Goal: the biaxial strain in the (0001) plane at which the density of Ba2LaSbO6 (R-3) reaches 6.41 g/cm³, within 0.01 g/cm³. Calculations use PBE in the unnamed code. Calculations can be done for -2, -1, 0, +1 and +2 % and for no other settings.

Run 1, at 0 %: 6.35 g/cm³. Stretching a crystal usually lowers its density. The value so far is too low. So -2 % is tried next. It gives 6.46 g/cm³. A straight line through the last two runs reaches the target at about -1.1 %. The nearest available setting is -1 %. It gives 6.41 g/cm³. This is close enough. The search is complete after three runs.

Below is the full list of runs, kept in the order they were made.

```
strain (%)  density (g/cm³)
0                      6.35
-2                     6.46
-1                     6.41
```